To find the biaxial strain in the (0001) plane at which SrCN2 (R-3m) has a band gap of 4.257 eV, within 0.010 eV, a series of HSE06@PBE calculations was run in GPAW. The calculations start from structures that had previously been relaxed with PBEsol. Only the settings -1.6, -0.8, 0, +0.8 and +1.6 % were available for the runs.

A first calculation at 0 % returns 4.397 eV.

As the result is too high and the direction of change is not yet known, we try −1.6 % next and obtain 4.541 eV.

From the last two runs, a linear estimate puts the target at about +1.56 %. The closest setting available is +1.6 %, and there the result is 4.260 eV.

The value is close enough to the target, and the search ends after three runs.

For reference, the runs described so far are listed below in the order of calculation.

```
strain (%)  band gap (eV)
0                   4.397
−1.6                4.541
1.6                 4.260
```